**Finding the strain along [100] under uniaxial stress that gives BaZrAg2Te4 (Cmm2) a chosen minimum direct gap**

At which strain along [100] under uniaxial stress does the minimum direct gap of BaZrAg2Te4 (Cmm2) reach 1.452 eV, to within 0.006 eV? Calculations with PBE in the unnamed plane-wave code are used to find out. Calculations can be run only at the following settings: 0, +1, +2 and +3 %.

A first calculation at 0 % yields 1.537 eV. With the first setting already at the limit of the range and its result too high, every remaining candidate lies on one side. Next in line is +2 %, with a result of 1.456 eV. The value lies inside the tolerance, so the search finishes with two runs.